Picking a candidate from crystals that contain copper with a given maximum zone-centre phonon frequency without LO shift

To find which of 8 crystals that contain copper has a maximum zone-centre phonon frequency without LO shift of 204.30 cm⁻¹ within 3.00 cm⁻¹, I calculated the maximum zone-centre phonon frequency without LO shift for one candidate at a time with PBEsol in VASP.

The table below gives the known mean atomic mass of each candidate.

| candidate | mean atomic mass (u) |
|---|---|
| CaCu5 (P6/mmm) | 59.6 |
| TiCuMo (P4/nmm) | 69.1 |
| NbCu3Te3Se (R3m) | 93.2 |
| CoNiCuSn (F-43m) | 75.0 |
| In3Ni2Cu (Cmmm) | 87.6 |
| Ta3Cu2 (I4/mmm) | 134.0 |
| CuSi2P3 (Imm2) | 35.4 |
| Nb2CuRu (P4mm) | 87.6 |

A rule of thumb from earlier work on crystals that contain copper: where the mean atomic mass is higher, the maximum zone-centre phonon frequency without LO shift is mostly lower. This guides the choice here.

Starting with CuSi2P3, the result is 516.34 cm⁻¹.

To bring the value down, the next candidate needs a higher mean atomic mass. That is NbCu3Te3Se, with 93.2 u, which gives 298.46 cm⁻¹.

We are above the target, so I chose Ta3Cu2, which has a higher mean atomic mass (134.0 u). The calculation gives 202.62 cm⁻¹.

So this crystal is the one, found after three runs.